For AlN (zinc blende), I determine with PBE calculations in VASP the share of Al replaced by Sc at which the electronic permittivity comes to 6.3 within 0.1. I could only run calculations at 0, 25, 50, 75 and 100 %, so the answer is restricted to these settings.

I begin at 0 %, where I find 4.6. My first result, obtained at one limit of the settings, was below the target. With only one direction left to explore, I ran 25 % next and obtained 5.4. Drawing a straight line through the two most recent results, I place the target at about 53 %. The calculation at 50 %, the closest setting available, yields 5.9. From a linear estimate based on the last two runs, I expect the target near 70 %. I run the closest available setting, 75 %, and obtain 6.3. The result agrees with 6.3 within the tolerance, which concluded the search. In total I made four runs.